The task was to find the pressure that brought the minimum direct gap of PtS (P4_2/mmc) to 0.580 eV, within 0.007 eV. Calculations were done with PBEsol in GPAW. Runs were possible only at 0, 3, 6 and 12 GPa.

At 0 GPa, the first result was 0.429 eV. Because the first run, at an extreme setting, already gave a value that was too low, the search could only move in one direction. 3 GPa came next and gave 0.480 eV. A linear estimate from the last two runs put the target near 8.9 GPa, so we ran at 6 GPa, the closest setting available. It gave 0.522 eV. Following a straight line through the previous two runs to about 10.1 GPa, we ran at the nearest setting, 12 GPa, and obtained 0.576 eV. The value was within the tolerance, which ended the search.